Search for a given transverse speed of sound among crystals that contain chlorine

The question was which of 15 crystals that contain chlorine had a transverse speed of sound of 3.25 km/s, within 0.06 km/s. The transverse speed of sound was calculated for one candidate at a time with PBE in CP2K.

The candidates are listed below with their known mean atomic mass.

| candidate | mean atomic mass (u) |
|---|---|
| CsPbI2Cl (P4/mmm) | 125.87 |
| K2WCl6 (Fm-3m) | 52.75 |
| Li2BrCl (P4/mmm) | 32.31 |
| GaAuAsCl (I2_12_12_1) | 94.27 |
| K2AlAgCl6 (Fm-3m) | 42.57 |
| CsHgCl3 (cubic perovskite) | 87.97 |
| CsGeI2Cl (Pmmm) | 98.96 |
| CsPbICl2 (P4/mmm) | 107.58 |
| LaYCl6 (P-6) | 55.06 |
| LiCl (rock salt) | 21.20 |
| Cs2Sn4Br5Cl5 (Cm) | 82.34 |
| CsPbI2Cl (Pmmm) | 125.87 |
| CuCl (zinc blende) | 49.50 |
| LaSc2S4Cl (P4/mmm) | 49.06 |
| K2InAgCl6 (Fm-3m) | 51.36 |

Earlier results for crystals that contain chlorine showed that those with a higher mean atomic mass mostly had a lower transverse speed of sound, and this guided the choice of candidates. For the first candidate, Li2BrCl, the result was 2.66 km/s. The result was too low, so a crystal with a lower mean atomic mass was taken next: LiCl, whose mean atomic mass is 21.20 u. It gave 3.27 km/s. The crystal therefore met the requirement, and the search stopped here.